Goal: among 9 crystals of space group I-4m2, find one whose entropy at 298 K is 42.9 J/(K·mol of atoms) within 0.7 J/(K·mol of atoms). Calculations use PBEsol in VASP, one crystal at a time. Here is the mean nearest-neighbour distance of each candidate, taken from earlier calculations.

```
candidate,mean nearest-neighbour distance (Å)
ZrNiRuSi2,2.4331
HfNiRuSi2,2.4220
Si5C,2.1602
AlIn4Sb5,2.7814
AlGa2AsP2,2.3820
TiNiRuSi2,2.3980
NbNiRuSi2,2.4036
Al2GaAsP2,2.3848
MgCd2Te3,2.7990
```

Among crystals of space group I-4m2, mean nearest-neighbour distance and entropy at 298 K mostly rise together: a larger mean nearest-neighbour distance tends to mean a higher entropy at 298 K. This guides our choice.

We start with NbNiRuSi2, which gives 26.3 J/(K·mol of atoms). Since the result is too low, the next candidate has a larger mean nearest-neighbour distance: AlIn4Sb5, at 2.7814 Å, giving 43.0 J/(K·mol of atoms). This crystal fits, and the search is done after two runs.